Selecting among crystals that contain bromine by their mean nearest-neighbour distance

The aim is to find, among 9 crystals that contain bromine, a crystal whose mean nearest-neighbour distance is 2.8396 Å to within 0.0600 Å. Candidates were calculated one after another using rVV10 in the unnamed plane-wave code. The table below lists the mean atomic mass of each candidate, which is already known.

```
candidate,mean atomic mass (u)
Mn2AsBr (P3m1),66
ReAsBr (P-6m2),114
H3CBr (P2_1/c),19
HgH4C3Br2N (P-1),38
PbBr2 (R-3m),122
H2C9S2Br2N2 (P-1),21
MoPBr (P-6m2),69
CrCuBr4 (P2/m),73
Mn2SbBr (P3m1),78
```

For crystals that contain bromine, earlier results indicate that the mean nearest-neighbour distance is mostly larger where the mean atomic mass is higher. The choice of candidates follows this tendency. The value obtained for H3CBr, the starting candidate, is 1.2696 Å. The next candidate is ReAsBr, selected for its higher mean atomic mass of 114 u, since the previous value was too low. Its result is 2.6486 Å. To raise the result, a candidate with a higher mean atomic mass is needed. PbBr2, at 122 u, gives 3.0834 Å. With three runs completed, the search is closed without a result. The wanted crystal is expected to have a mean atomic mass somewhere between 114 u and 122 u, according to the results and the rule followed throughout, and no untried candidate meets this condition. The closest value was 2.6486 Å, found for ReAsBr.